The aim was to find the strain along [100] under uniaxial stress at which the minimum direct gap of In6TeSe2S3 (Cm) reached 0.28 eV, within 0.01 eV. Calculations with LDA in VASP were used to answer this. The geometries had been relaxed with a different method, PBE+D3(BJ), prior to these calculations. The workflow allowed runs at -3.6, -2.4, -1.2 and 0 % and at no other settings.

At 0 %, the first run gave 0.21 eV. The first run sat at one end of the range of settings and fell short of the target. With settings left on one side only, -2.4 % was chosen next. It gave 0.33 eV. From the last two runs, a linear estimate placed the target near -1.4 %. The nearest available setting, -1.2 %, gave 0.27 eV. This met the tolerance, and no further runs were needed. In total, three runs were made.